**Finding the biaxial strain in the (001) plane that gives SnPb3Te3S (P4/mmm) the wanted mean nearest-neighbour distance**

This memo records a search for the biaxial strain in the (001) plane at which SnPb3Te3S (P4/mmm) reaches a mean nearest-neighbour distance of 3.0249 Å, give or take 0.0005 Å. All runs use LDA in CP2K. Runs are available only at -0.5, 0, +0.5 and +1 %.

Starting point: 0 %, with a result of 3.0189 Å. Status: the value is too low. From physics, stretching a crystal usually moves its atoms apart. I therefore ran +0.5 % next, which returned 3.0231 Å.

That step went the right way but not far enough, so I moved on to +1 %. It gives 3.0251 Å. This is close enough to the target of 3.0249 Å, and the search ends after three runs. For exactly 3.0249 Å, interpolation between the runs gives roughly +0.950 %.